For HfTiCN (Cm), the aim is to find the strain along [010] under uniaxial stress at which the density becomes 9.71 g/cm³, within 0.01 g/cm³. This was done with PET-OMAD-S, using UPET 0.3.1. I should say that runs are possible at -1.5, -0.75, 0, +0.75 and +1.5 % and at nothing in between.

The first run, at 0 %, gave 9.74 g/cm³. The value so far is too high. Since stretching a crystal usually lowers its density, the next setting belongs on the side that corrects this, so I tried +1.5 %, which gives 9.67 g/cm³. Going by a straight line through the last two points, the target should be reached near +0.64 %. The nearest available setting, +0.75 %, gave 9.71 g/cm³. That meets the target within the tolerance, so there was no need to go further. In all, the search used three runs.